## Strain along [0001] under uniaxial stress needed for a given minimum direct gap in BiFeO3 (R3c)

At what strain along [0001] under uniaxial stress does the minimum direct gap of BiFeO3 (R3c) come to 3.477 eV, within a tolerance of 0.004 eV? Calculations with HSE06 in the unnamed code are used to find out. For this question the available runs cover -1.5, -1, -0.5 and 0 % only.

The opening run is made at -0.5 % and comes out at 3.541 eV. The result is above what is sought. To learn which way the setting should change, a second calculation is done at 0 %, which gives 3.567 eV.

By a linear estimate from the last two runs, the target should lie near -1.73 %. Using the closest available setting, -1.5 %, gives 3.478 eV. The result lies within the allowed deviation from the target, so the search ends after three runs.